Crystals of space group R3m screened for a given minimum direct gap

Calculations with HSE06 in VASP were run one candidate at a time to find which of 15 crystals of space group R3m had a minimum direct gap of 1.555 eV, within 0.100 eV. Before these calculations, the structures were relaxed with PBEsol.

For all candidates, the mean atomic mass was available in advance, as listed in the following table.

```
candidate    mean atomic mass (u)
Al2Ga3Sb5                   87.19
ScInN2                      46.95
ScAl2GaN4                   28.08
ZrSiC2                      35.83
ZnCdSe2                     83.93
Al5As4N                     44.86
BaSr2TiMoO8                 44.95
Rb2SeI3Cl3                  81.88
MgZn4Se2S3                  53.99
Ga3AlAs4                    66.98
HfSiC2                      57.65
Tl3SbSe3                   138.83
MgSc2O4                     25.46
TiSiC2                      24.99
B5As2P3                     29.68
```

We used a trend seen in earlier results for crystals of space group R3m: a higher mean atomic mass mostly went with a smaller minimum direct gap.

We started with HfSiC2, which gave 2.072 eV. Since the value was too high, the next candidate had a higher mean atomic mass. This was Ga3AlAs4, with a mean atomic mass of 66.98 u, and it gave 1.590 eV. This was the crystal we had been looking for, and the search ended there.